Choice of biaxial strain in the (001) plane to reach a specified Fermi velocity for IrRe3 (I4/mmm)

The aim is to find the biaxial strain in the (001) plane at which the Fermi velocity of IrRe3 (I4/mmm) reaches 5.532 ×10⁵ m/s, to within 0.020 ×10⁵ m/s. This is answered with PBE calculations in FLEUR. The geometries used here are not relaxed with the same method as the properties. They come from an earlier relaxation with r2SCAN. It should be borne in mind that the workflow permits runs at -2, -1, 0, +1 and +2 % alone.

At −2 %, the starting point, the result is 5.773 ×10⁵ m/s. The first run was made at one end of the range of settings, and its value came out too high. Only settings on one side of it therefore remain, so 0 % was run next, giving 5.679 ×10⁵ m/s. Fitting a straight line to the last two results puts the target at roughly +3.1 %. The closest setting that can be used is +2 %, and it gives 5.329 ×10⁵ m/s. A straight line through the last two runs reaches the target at about +0.8 %. The nearest available setting is +1 %, which gives 5.539 ×10⁵ m/s. The result is within tolerance, which concludes the search.